# Screening crystals of space group P-43m by volume per atom

Candidates from a set of 17 crystals of space group P-43m are calculated one at a time with SevenNet-l3i5 in SevenNet 0.13.0, until one shows a volume per atom of 30.7 Å³ within 1.0 Å³.

Each candidate's mean atomic mass, known in advance, appears in the table below.

```
candidate   mean atomic mass (u)
V4Co4SiGe3                    57
Hf4H7O                        61
Cu4NCl                        51
Ti3SiC4                       27
Zn4Se3O                       64
Na3CaBiSe4                    70
MgZn3Te4                      91
Si4GeC3                       28
In4As3P                       89
Al3BN4                        18
Na3CaLuSe4                    67
Zn4S3O                        47
Zn4Te3O                       83
GaIn3Sb4                     113
In4AsN3                       72
Zn3BeTe4                      89
Na3TaS4                       47
```

Earlier results for crystals of space group P-43m show that those with a higher mean atomic mass mostly have a larger volume per atom, and this trend guides the choice among the candidates. We start with Zn4Te3O, whose volume per atom comes out at 24.7 Å³. Since the result is too low, the next candidate has a higher mean atomic mass. For In4As3P (89 u), we obtain 28.8 Å³. A linear estimate from the last two points suggests a mean atomic mass near 92 u. The closest remaining candidate is MgZn3Te4, at 91 u, giving 30.8 Å³. The result identifies this crystal as the one sought.